## Selecting a crystal by minimum direct gap from crystals of three elements

The task is to find, among 11 crystals of three elements, one with a minimum direct gap of 3.253 eV within 0.100 eV. Candidates are calculated one by one with HSEsol in the unnamed code. All structures come from an earlier relaxation with r2SCAN.

Known values of the mean atomic mass for all candidates:

```
candidate     structure  mean atomic mass (u)
Cd3SeS2           P-3m1                  80.1
Zn3TeS2            P3m1                  64.6
TaVO5            P2_1/m                  44.6
Ta3VO10            Amm2                  53.8
YAlN2              C2/m                  36.0
MgZnO2             C2/m                  30.4
W2MoO9             Cmmm                  50.6
CdSn2O3            C2/m                  66.3
LiNbO3             C2/c                  29.6
Cd3TeS2            P3m1                  88.2
LaNiBi     half-Heusler                 135.5
```

For crystals of three elements, earlier results link a higher mean atomic mass to a smaller minimum direct gap in most cases. The choice of the next candidate follows this trend.

The search starts with CdSn2O3, which gives 2.426 eV. Too low, so the search moves to a lower mean atomic mass. The choice is W2MoO9, with 50.6 u, which gives 1.978 eV. The rule of thumb fails for W2MoO9, whose result moved away from the target. The mean atomic mass does not settle the matter alone. To raise the result, a crystal with a lower mean atomic mass is taken: LiNbO3 (29.6 u). Its result is 5.194 eV. A straight line through the last two results puts the target at a mean atomic mass of about 42.3 u. Of the crystals left, TaVO5 comes nearest (44.6 u) and gives 3.315 eV. This crystal meets the target of 3.253 eV within the tolerance and is the one that was looked for.